Using PBEsol in the unnamed code, we searched for the thickness of a film with (10-10) faces that brings the work function of PtTe (NiAs type) to 4.698 eV, with a tolerance of 0.005 eV. The set of settings we were able to run comprises 7.3, 11, 14.6 and 18.3 Å and nothing else.

Our starting point was 14.6 Å, where the calculation gave 4.684 eV.

Since the value was below the target and one run alone gave no indication of direction, we tried 18.3 Å next and obtained 4.697 eV.

This brought the search to an end after two runs: the setting 18.3 Å gives 4.697 eV, as close to 4.698 eV as required.